**Target Sommerfeld coefficient: candidates from crystals of three elements**

The question is which of 13 crystals of three elements has a Sommerfeld coefficient of 17.3 mJ/(K²·mol of atoms), to within 0.3 mJ/(K²·mol of atoms). The Sommerfeld coefficient is calculated for one candidate at a time with PBEsol+DMFT in w2dynamics 1.1.5 on the bands of Quantum ESPRESSO 7.5. The crystal structures had been relaxed beforehand with PBEsol. DMFT describes the paramagnet at 600 K. Values of quasiparticle mass enhancement already calculated for the candidates:

| candidate | structure | mass enhancement |
|---|---|---|
| CsVSb | P4/nmm | 2.438 |
| LaRu2Ge2 | I4/mmm | 1.097 |
| Nb2AlN | R-3m | 1.115 |
| MnCrGe | P6_3/mmc | 2.112 |
| Ti2Al5Co | P4/mmm | 1.446 |
| Ni3Ag4Ir | R3m | 2.407 |
| TiTa3N2 | P3m1 | 1.040 |
| TaPdSi | Pnma | 1.009 |
| Nd2CuO4 | I4/mmm | 1.688 |
| V2SiGe | Pmc2_1 | 1.638 |
| HfPdSi | Pnma | 1.008 |
| CoNi3Ag4 | R3m | 3.565 |
| Ta3Nb2N5 | P-6m2 | 1.043 |

For crystals of three elements, earlier data show a larger Sommerfeld coefficient mostly accompanying a larger quasiparticle mass enhancement. That trend informs which candidate comes next.

First up is V2SiGe, which gives 5.2 mJ/(K²·mol of atoms). Since that is too low, CoNi3Ag4 is run next for its larger quasiparticle mass enhancement (3.565). It gives 17.5 mJ/(K²·mol of atoms). That matches the target of 17.3 mJ/(K²·mol of atoms). Search closed after two runs.